Find which of 10 crystals of space group Pmmm has a shear modulus within 6.00 GPa of 116.84 GPa. Each candidate is calculated in turn, using r2SCAN in VASP. Earlier calculations give the formation energy of each candidate, listed below.

```
candidate,formation energy (eV/atom)
AlNiCuIr,-0.4247
AgPtW3Mo3,0.2499
Sn4TeSe2S,-0.3466
Si3SnO8,-2.4842
Pb4SeS3,-0.6716
Pb4Te2SeS,-0.5348
Pb4Te3Se,-0.5400
Ta3AgPtW3,0.0722
GeSnO4,-1.7914
TiSi3O8,-2.9540
```

Earlier results suggest that, for crystals of space group Pmmm, a higher formation energy usually comes with a lower shear modulus, so we choose accordingly. Candidate 1 is Pb4Te2SeS, with a shear modulus of 27.60 GPa. The value is too low. Moving to a lower formation energy, Si3SnO8 (−2.4842 eV/atom) gives 167.82 GPa. The linear estimate for the formation energy is about −1.7755 eV/atom. The nearest candidate left is GeSnO4 (−1.7914 eV/atom), giving 113.17 GPa. This is the crystal we were looking for, so the search ends here.